For Si2GeSnO8 (Cmmm), the pressure was sought at which the lattice parameter c equals 5.6699 Å, within 0.0050 Å. The answer was obtained from MACE-MPA-0 calculations in MACE. No runs can be made at settings other than 0, 5, 10, 15 and 20 GPa.

The search was started at 15 GPa, where 5.6971 Å was obtained. So far the value is too high. The next setting, 20 GPa, was picked on the side indicated by the fact that pressure usually shortens the lattice parameters, and it gave 5.6732 Å. With this result the target of 5.6699 Å is reached within the tolerance, and the search was ended after two runs.